## Searching over the biaxial strain in the (0001) plane for a wanted mean nearest-neighbour distance of Zr2NbO6 (P-3m1)

The mean nearest-neighbour distance of Zr2NbO6 (P-3m1) depends on the biaxial strain in the (0001) plane. We look for the biaxial strain in the (0001) plane that gives 2.1557 Å, within 0.0010 Å. For this we run PBEsol calculations in Quantum ESPRESSO. The calculations can be done only at 0, +1.2, +2.4 and +3.6 %.

The first setting tried is +2.4 %. It yields 2.1439 Å. The value falls short of the target. A second run is needed to see the trend. At 0 % we get 2.1598 Å. The runs at 0 % and +2.4 % bracket the target. We try +1.2 %, which lies between them. The result is 2.1562 Å. The tolerance is met. The search took three runs in total. To hit exactly 2.1557 Å, the setting would be about +1.25 %. This follows from interpolation between the runs.